For Ga5InTe6 (single layer), the biaxial strain in its plane is changed until the electron affinity is 2.860 eV, within 0.020 eV. All runs are done with PBE0@PBE in GPAW. Relaxation of the structures was done earlier, with r2SCAN. Only the values -2.4, -1.2, 0, +1.2 and +2.4 % can be sampled in the calculations.

The starting point is 0 %. It gives 2.977 eV. The value is too high. A second run, at -2.4 %, is needed to see which way to go. It gives 2.862 eV. The result is within the tolerance, so the search stops. In total we made two runs.